This entry records a search over share of Te replaced by Se for TeO3 (Pnma). The target is a lattice parameter a of 5.2885 Å, within 0.0200 Å, and each run is a PBE calculation in VASP 6.6.1. The available runs cover 0, 25, 50, 75 and 100 % and nothing in between.

My first calculation is at 25 %. It gives 5.1970 Å. That is too low, and one run does not tell me which way to go, so I try 75 % next. It gives 5.0351 Å. The last step went the wrong way, so I try 0 %, on the other side. It gives 5.2757 Å. That is within the tolerance, so I ended the search here after three runs.